AlN (zinc blende): share of Al replaced by Sc needed for a given density

At which share of Al replaced by Sc does the density of AlN (zinc blende) reach 3.279 g/cm³, within 0.009 g/cm³? PBE calculations in CP2K 2026.2 answer this. The entries for this crystal cover 0, 25, 50, 75 and 100 % and no other settings.

The search begins at 100 % with a result of 3.357 g/cm³. A value above the target at the end of the range leaves only one direction open. The run with 75 % comes next and gives 3.337 g/cm³. By linear estimate from the last two runs, the target lies near 2 %. The run at 0 %, the closest setting available, gives 3.204 g/cm³. Drawing a straight line through the last two runs puts the target near 42 %. The closest available setting is 50 %, which gives 3.305 g/cm³. With the target between the values at 0 % and 50 %, 25 % is tried next and gives 3.260 g/cm³. Between the neighbouring settings 25 % and 50 %, the result crosses the target of 3.279 g/cm³, but both values miss the tolerance. Closest is 25 %, giving 3.260 g/cm³. A straight line through the two results meets the target at roughly 36 %.